# Adjustment of biaxial strain in the (001) plane to obtain a given density in CdSnO3 (C2/m)

The search described here concerns the biaxial strain in the (001) plane at which the density of CdSnO3 (C2/m) attains 6.767 g/cm³, allowing a deviation of 0.010 g/cm³. It relies on calculations with PBE, run in VASP. Results can be obtained at -3, -2, -1 and 0 %, and at no other settings.

The search begins at 0 %, where the result is 6.580 g/cm³.

It is known that stretching a crystal usually lowers its density. As the value at this stage is too low, the search proceeds to −2 %, which gives 6.773 g/cm³.

The value falls within the accepted tolerance, which brings the search to an end after two runs.

An interpolation between the runs indicates that exactly 6.767 g/cm³ corresponds to about −1.94 %.